**Selecting from crystals of space group C2/m by mean nearest-neighbour distance**

Among 13 crystals of space group C2/m, the aim is a mean nearest-neighbour distance of 2.2622 Å within 0.0400 Å. Candidates are calculated one after another with PBE in CP2K 2026.2.

The following table lists the known mean atomic mass of every candidate.

| candidate | mean atomic mass (u) |
|---|---|
| Nb2VN3 | 46 |
| SiGe3 | 61 |
| InCuTe2 | 108 |
| Li2CdSiO4 | 27 |
| TaAs2 | 110 |
| W3Mo2Si10 | 68 |
| Zr2HfSnS8 | 61 |
| K4AgAuBi2 | 110 |
| Sr2NbRuO6 | 47 |
| V2Zn2O7 | 31 |
| TiIr3O8 | 63 |
| Si3GeO8 | 24 |
| MgHf4Al6Au | 91 |

Since earlier results for crystals of space group C2/m show a larger mean nearest-neighbour distance mostly where the mean atomic mass is higher, the candidates are chosen with this in mind. The first candidate is V2Zn2O7, with a mean nearest-neighbour distance of 1.7695 Å. Since the result is too low, the next candidate has a higher mean atomic mass. TiIr3O8, with 63 u, gives 1.9773 Å. According to a straight line through the last two results, the target corresponds to a mean atomic mass near 107 u. InCuTe2, whose mean atomic mass of 108 u is closest among those left, yields 2.8858 Å. A straight line through the last two results puts the target at a mean atomic mass of about 77 u. Of the candidates left, W3Mo2Si10 comes nearest (68 u), and it gives 2.6051 Å. Search outcome: the results so far and the rule guiding the search indicate that the wanted crystal should have a mean atomic mass between 63 u and 68 u. None of the untried candidates falls in that range. The closest value found was that of TiIr3O8, at 1.9773 Å, after four runs.